The question here is which of 15 point defects in crystals that contain aluminium has a change in volume per atom of 1.13 %, within 0.20 %. The change in volume per atom is calculated for one candidate at a time with GFN1-xTB in tblite 0.8.0.

Earlier calculations already provide the distance to the site's neighbours for every candidate, and these values are collected in the following table.

```
candidate    crystal structure                                                               defect  mean distance to neighbours (Å)
Al5Ga3AsP7                 R3m                                            B-doped, cell of 48 atoms                           2.1461
AlGa2As2P                 Imm2                                           Se-doped, cell of 30 atoms                           2.5647
GaAlP2                     R3m                                                               25% Si                           2.3224
GaAlAs2                     Cm                    6.25% Se, −0.8% biaxial strain in the (100) plane                           2.5606
Al2Ga2SbAs3                 C2                                            P-doped, cell of 32 atoms                           2.3985
AlGa5As6                  P3m1                                           Ge-doped, cell of 36 atoms                           2.5330
Al3Ga4As7                  R3m                                           Cd-doped, cell of 42 atoms                           2.6797
Al2GaBAs4                   Pm                                           Ge-doped, cell of 32 atoms                           2.6079
AlGa2As3                 I-4m2                                           Ge-doped, cell of 30 atoms                           2.6091
Al3Ga3AsP5                  Cm                                           Pb-doped, cell of 24 atoms                           2.7386
Al4Ga2AsP5                  Cm                                           Sn-doped, cell of 36 atoms                           2.6429
AlIn4As2P3                 R3m                                                               25% Zn                           2.5284
Al4Ga2As5P                P3m1                                                             6.25% Be                           2.3353
Al2Ga2As3P               P-4m2  Si-doped, +0.5% biaxial strain in the (001) plane, cell of 32 atoms                           2.3453
AlGa4In3P8                  Pm                                           Zn-doped, cell of 32 atoms                           2.5022
```

Since, among point defects in crystals that contain aluminium, the change in volume per atom has mostly been larger where the distance to the site's neighbours is larger, the workflow takes this into account when choosing the next candidate. For Ge-doped Al2GaBAs4, the first crystal calculated, the change in volume per atom is 3.37 %. This is too high, so the next candidate should have a smaller distance to the site's neighbours. The choice is Si-doped Al2Ga2As3P, whose distance to the site's neighbours is 2.3453 Å, and it gives −0.20 %. The linear estimate from the last two results is a distance to the site's neighbours of about 2.4431 Å. Among those left, P-doped Al2Ga2SbAs3 lies closest (2.3985 Å) and gives −0.49 %. The result for P-doped Al2Ga2SbAs3 moved away from the target, against the rule of thumb, which shows that distance to the site's neighbours is not all that matters. The search continues. With the last result too low, GaAlAs2 with 6.25% Se is chosen next for its larger distance to the site's neighbours of 2.5606 Å. Its calculation gives 1.18 %. With this value the crystal meets the requirement, and no further candidates need to be calculated.